## Selecting among crystals of space group Cc by their minimum direct gap

The question addressed here is which of 13 crystals of space group Cc reaches a minimum direct gap of 0.45 eV, allowing a deviation of 0.09 eV. Candidates were calculated singly with PBE in VASP 6.6.1. The following table lists the volume per atom of each candidate, taken from earlier calculations.

```
candidate	volume per atom (Å³)
AlIn2As3	27.35
NbSbO5	12.24
SiGeSnTe6	33.60
LiPSe2	22.00
AsPO5	15.10
HfAu2S3	28.76
BiSbTe3	35.72
GaCuSeS	20.86
In2Se3	31.22
Au2PbS3	35.05
AlGa2N3	11.38
AlAgTeSe	28.24
YNbCd2O6	15.36
```

For crystals of space group Cc, earlier results indicate that the minimum direct gap is mostly smaller where the volume per atom is larger. The choice of candidates follows this tendency. The search begins with AlAgTeSe, which gives 1.01 eV. To lower the result, a candidate with a larger volume per atom is needed. SiGeSnTe6, at 33.60 Å³, gives 0.47 eV. The result falls within the tolerance, so this crystal is the one that was looked for, and the search ends after two runs.